**Al3GaSb4 (P-43m): finding the share of Sb replaced by As that gives the wanted density**

We want the density of Al3GaSb4 (P-43m) to be 4.551 g/cm³, give or take 0.020 g/cm³. The setting we change is the share of Sb replaced by As. Each run is a PET-OMAD-S calculation in UPET. Keep the available settings in mind. They are 0, 25, 50, 75 and 100 %, and nothing in between.

The first run, at 75 %, gives 4.241 g/cm³. This is below the target. One point alone shows no direction, so we add a run at 50 %. It gives 4.372 g/cm³. Using a straight line through the last two runs, we expect the target near 16 %. The closest setting is 25 %, and it gives 4.481 g/cm³. A straight line through the last two runs reaches the target at about 9 %. The nearest available setting is 0 %. It gives 4.565 g/cm³. Good, that is within the tolerance. No more runs are needed.